Which pressure brings the phonon-limited electron mobility at 300 K of BeSe (zinc blende) to 683 cm²/(V s), within 50 cm²/(V s)? Calculations with PBEsol in Quantum ESPRESSO can answer this. The mobility also draws on other calculations: HSE06 bands from VASP, and GGA electron–phonon couplings from Quantum ESPRESSO. The available settings are limited to 0, 5, 10 and 20 GPa, so the answer has to be taken from among these.

At 0 GPa, the calculation gives 548 cm²/(V s). Since the starting point was an extreme setting and the result was too low, the search can only move in one direction. The next candidate is 10 GPa, and it yields 1019 cm²/(V s). Drawing a straight line through the two most recent points puts the target near 2.9 GPa, so the next run is at 5 GPa, the closest setting available, and it yields 781 cm²/(V s). Between 0 GPa and 5 GPa, two adjacent settings, the result passes the target of 683 cm²/(V s), but neither lies within the tolerance. The search therefore concludes without a match. The nearest result is that of 5 GPa, at 781 cm²/(V s), and a straight line between the two results suggests the target would be reached at approximately 2.9 GPa.